For AlGa2InO6 (P-3m1), the biaxial strain in the (0001) plane is varied until the in-plane stress reaches 2.251 GPa, within 0.400 GPa. Each value comes from PET-MAD-S 1.6 in UPET 0.3.1. Runs are restricted to -1, -0.5, +0.5 and +1 %, and no other settings can be requested.

The first run, at −0.5 %, gives −2.288 GPa. So far the result is too low. It is known that more stretching needs more tensile stress, so +1 % is the next setting to try. It gives 4.054 GPa. A straight line through the two latest runs hits the target near +0.57 %, so the next run is at +0.5 %. It gives 2.122 GPa. That is close enough to the target of 2.251 GPa, and no further runs are needed.